The task is to find the share of Si replaced by Ge that brings the lattice parameter c of Si2N2O (Cmc2_1) to 4.9086 Å within 0.0100 Å. To this end, calculations were performed with PBEsol in SIESTA 5.4.2. It should be noted that results can be obtained only at 0, 25, 50, 75 and 100 %.

The initial run was made at 0 % and produced 4.8479 Å. The starting setting was the most extreme one available. Its value fell short of the target. Settings on the far side do not exist, so the search moved the other way. With 50 %, the value is 4.9756 Å. A straight line through the last two runs reaches the target at about 24 %. The nearest available setting is 25 %, which gave 4.9131 Å. The tolerance is met, and the search is accordingly closed.

For reference, all runs reported so far are summarised in the table below, in order of execution.

```
share replaced (%),c (Å)
0,4.8479
50,4.9756
25,4.9131
```